The aim is to locate the strain along [110] under uniaxial stress for which ZrMo2 (cubic Laves) has a density of 8.69 g/cm³, accurate to 0.01 g/cm³, and LAMMPS 22 Jul 2025 calculations at the EAM level serve this purpose. Because runs can be performed only at -1.6, -0.8, 0, +0.8 and +1.6 %, the discussion that follows is confined to these settings.

Starting at +1.6 %, one obtains 8.62 g/cm³. The result so far was too low, and since stretching a crystal usually lowers its density, the next run used +0.8 %, which gave 8.64 g/cm³.

Continuing in the same direction, the next run at 0 % returns 8.66 g/cm³. Moving in the right direction without yet reaching the target, the search proceeds to −0.8 %, where the result is 8.69 g/cm³. This value is within the tolerance of the target, so no further runs were needed, and the search was complete after four runs.